Among 10 crystals of space group I-42m, a crystal with a minimum direct gap of 1.3 eV, within 0.1 eV, was sought. Candidates were calculated one after another using PBE0 in VASP. Structural relaxation had been done earlier with PBEsol, and those structures were used as input.

The candidates and their known mean atomic mass were as follows.

\begin{tabular}{lr}
\hline
candidate & mean atomic mass (u) \\
\hline
CaTi2PbO6 & 43.90 \\
Cu2ZnSnSe4 & 78.38 \\
ZnAu2GeS4 & 82.52 \\
BaCaTi2O6 & 36.91 \\
KLaTi2O6 & 36.97 \\
KScHf2O6 & 53.70 \\
Cs2GaInSe4 & 95.78 \\
NaLaTi2O6 & 35.36 \\
KScTi2O6 & 27.58 \\
SrCaTi2O6 & 31.94 \\
\hline
\end{tabular}

Among crystals of space group I-42m, a higher mean atomic mass had mostly gone with a smaller minimum direct gap in earlier results, and the choice was guided by this. SrCaTi2O6 was calculated first and gave 4.4 eV. The result was above the target, so the next candidate had a higher mean atomic mass. This was Cu2ZnSnSe4 (78.38 u), which gave 1.3 eV. This crystal met the tolerance, and the search ended with it. In total, two runs were made.